Finding the strain along [1-100] under uniaxial stress that gives Cs2O (R-3m) the wanted uniaxial stress

To find at which strain along [1-100] under uniaxial stress the uniaxial stress of Cs2O (R-3m) comes to -0.6 GPa, within 0.1 GPa, we ran calculations with PBE in CP2K. Runs are possible at -3, -1.5, +1.5 and +3 % and at no other setting.

Starting at +3 %, the calculation gives 0.5 GPa. With the result too high, the choice of the next setting follows from the fact that more stretching needs more tensile stress. Running -1.5 % gives -0.3 GPa.

Drawing a straight line through the last two results gives about -3.2 % for the target. The closest setting that can be run is -3 %. It gives -0.6 GPa. With this result inside the tolerance, the search for -0.6 GPa is complete after three runs.